At which strain along [0001] under uniaxial stress the volume per atom of SnS2 (P6_3mc) comes to 23.380 Å³, within 0.020 Å³, is settled here by calculations with rev-vdW-DF2 in Quantum ESPRESSO. Within this work, runs are possible at 0, +0.5, +1 and +1.5 % and at no other settings.

A first run is made at 0 % and gives 23.148 Å³.
It is known that stretching a crystal usually gives it more volume. With the present value too low, the next run therefore uses +1 %, which yields 23.345 Å³.
The direction was right but the step too small, so the run continues further at +1.5 %, which yields 23.444 Å³.
Neither of the adjacent settings +1 % and +1.5 % meets the tolerance, although the target of 23.380 Å³ lies between their results. The closest result belongs to +1 %, with 23.345 Å³. A linear estimate between the two puts the crossing at roughly +1.18 %.

The complete set of runs, arranged in the order in which they were made, is given in the table that follows.

| strain (%) | volume per atom (Å³) |
|---|---|
| 0 | 23.148 |
| 1 | 23.345 |
| 1.5 | 23.444 |